I want the biaxial strain in its plane at which the minimum direct gap of GaSe (single layer) reaches 2.05 eV, within 0.03 eV. I calculate it with r2SCAN in GPAW 26.7.0. My choice is limited to 0, +0.75, +1.5 and +2.25 %.

At +0.75 % the result is 2.41 eV. The value is too high, and one run gives no direction. Second run at 0 %: 2.59 eV. From a straight line through the last two runs: about +2.25 %. Next run at +2.25 %, the closest I can use. Result: 2.06 eV. That meets the target of 2.05 eV, and I end the search.